Among 10 crystals that contain selenium, one with a band gap of 0.479 eV is sought, within 0.040 eV. The band gap comes from revPBE runs in PySCF 2.15.1, one candidate after the other. All geometries come from an earlier relaxation with PBE.

For every candidate the mean atomic mass is known in advance:

```
candidate	structure	mean atomic mass (u)
Cd2SeS	R-3m	84
HfSiSe	P4/nmm	95
Cd3SeS2	P3m1	80
Ca4SeCI2	C2/m	63
Cd6TeSe2S3	P31m	88
Sc3CuSe2S3	P-62m	50
Hg2SeS	R-3m	128
Cd2Pb2Se3S	Pm	114
Cd2SeS	P3m1	84
Cd4SeS3	Pmm2	78
```

Earlier results for crystals that contain selenium suggest that a higher mean atomic mass usually comes with a smaller band gap. The search uses this.

The first candidate is Cd2SeS (P3m1), with a band gap of 0.782 eV. That is too high, so the next candidate has a higher mean atomic mass: HfSiSe, at 95 u. It gives 0.000 eV. The last two results, joined by a straight line, reach the target at a mean atomic mass of about 88 u. Of those left, Cd6TeSe2S3 (88 u) is closest. It gives 0.608 eV. After three runs, no match has been found. The results and the guiding rule place the mean atomic mass of the wanted crystal between 88 u and 95 u, but no untried candidate lies in that interval. The nearest value came from Cd6TeSe2S3: 0.608 eV.